Which of 10 crystals of space group P2_1/c has a minimum direct gap of 3.828 eV, give or take 0.100 eV? To answer this, we calculate the minimum direct gap of one candidate after another, using HSE06@PBE in GPAW. The crystal structures used here had been relaxed beforehand with PBEsol. For each candidate we already know the mean atomic mass, as listed below.

```
candidate  mean atomic mass (u)
BaPTe3                    110.2
BaPSe3                     81.0
BaPS3                      52.9
RbAlBr4                    72.0
Bi2O3                      93.2
BaPO3                      43.3
SrSiN2                     35.9
LiLa2TaO6                  56.2
KLa2TaO6                   59.4
GeTe2O6                    47.1
```

Among crystals of space group P2_1/c, earlier results show that the minimum direct gap is mostly smaller when the mean atomic mass is higher, which gives us a sensible order in which to test the candidates.

As a first candidate we take BaPO3, which gives 6.634 eV. Since we are above the target, the next candidate should have a higher mean atomic mass. We choose BaPSe3, whose mean atomic mass is 81.0 u, and get 3.104 eV. From the last two results, a linear estimate gives a mean atomic mass of roughly 73.3 u. Among the candidates left, RbAlBr4 is nearest with 72.0 u. The result is 3.864 eV. This is the crystal we wanted, found after three runs.